Target net spin moment per atom among crystals that contain boron

We screen 11 crystals that contain boron for a net spin moment per atom of 0.148 μB, within 0.030 μB, calculating one candidate after another with PBEsol in VASP. From earlier calculations, the candidates have the following densities of states near the Fermi level.

```
candidate,structure,DOS within 0.2 eV of the Fermi level (states/eV per atom)
Fe3NiB2,Fmm2,0.75
CoNi3B2,Fmm2,0.73
FeCuBC,Amm2,0.58
Cr3TlB4,Pmmm,0.65
FeNi3B4,Amm2,0.41
MnCuB8,C2/m,0.29
Fe2CoPdB4,Pm,0.49
AlInFe4B4,Cmmm,0.56
Co8BN,P-42m,1.03
Fe2MoB4,Immm,0.53
FePd3B4,Pm,0.39
```

In crystals that contain boron, earlier results link a higher density of states near the Fermi level mostly to a larger net spin moment per atom. This trend guides which candidate comes next.

FeCuBC comes first and gives 0.248 μB.

This is too high, so a crystal with a lower density of states near the Fermi level is next: Fe2CoPdB4, at 0.49 states/eV per atom. It gives 0.138 μB.

This is within tolerance of the target, 0.148 μB, so this crystal is the one sought. The search took two runs.